For Al2GaInN4 (P3m1), we look for the biaxial strain in the (11-20) plane that gives a volume per atom of 11.864 Å³ within 0.020 Å³, using PBEsol calculations in Quantum ESPRESSO. We restrict the calculations to the settings -1, 0, +1 and +2 %, since the setup admits no others.

We start at -1 % and obtain 11.727 Å³. So far the value is too low. We know that stretching a crystal usually gives it more volume. The next run therefore uses +1 % and returns 12.036 Å³.

A straight line through the last two runs reaches the target at about -0.1 %. The nearest available setting is 0 %, and it gives 11.878 Å³. This lies within the tolerance, and the search ends after three runs.